Screening of crystals of space group Pbam for a target minimum optical phonon frequency

A minimum optical phonon frequency of 81.7 cm⁻¹, to within 2.0 cm⁻¹, is sought among 10 crystals of space group Pbam. One candidate at a time is calculated with PBEsol in VASP. Values of the mean nearest-neighbour distance are available for all candidates from earlier calculations. They are set out in the following table.

| candidate | mean nearest-neighbour distance (Å) |
|---|---|
| Ba2PbO4 | 2.331 |
| Zn2SiO4 | 1.855 |
| Ca2PbO4 | 2.231 |
| RbTe | 3.185 |
| BaTa2O6 | 2.020 |
| Cs2HgS2 | 2.809 |
| Sr2PbO4 | 2.285 |
| Cs2HgSe2 | 2.929 |
| Ta2O5 | 1.864 |
| Cs2HgTe2 | 3.122 |

For crystals of space group Pbam, a lower minimum optical phonon frequency has mostly been found together with a larger mean nearest-neighbour distance in earlier results, and candidates are chosen on this basis.

A first calculation is made for Ba2PbO4, giving 58.4 cm⁻¹.

Since the result is too low, a smaller mean nearest-neighbour distance is required. The candidate Zn2SiO4 (1.855 Å) gives 81.0 cm⁻¹.

The target, 81.7 cm⁻¹, is met by this crystal, which is therefore the one sought.